Choice of biaxial strain in the (10-10) plane for a set in-plane stress of Al2GaAsP2 (P3m1)

This entry seeks the biaxial strain in the (10-10) plane at which Al2GaAsP2 (P3m1) has an in-plane stress of -5.213 GPa. A deviation of 0.500 GPa is accepted. The runs use PBE in VASP. Each run must use one of the settings -3, -1.5, +1.5 and +3 %.

Starting at +3 % gives a value of 4.325 GPa. The result up to now is too high. The relevant fact is that more stretching needs more tensile stress. This points toward -1.5 %. At -1.5 % the value is -2.440 GPa. Drawing a straight line through the last two results gives about -3.3 %. The closest setting available is -3 %. It yields -5.044 GPa. This value counts as a match for the target of -5.213 GPa. The search ends here.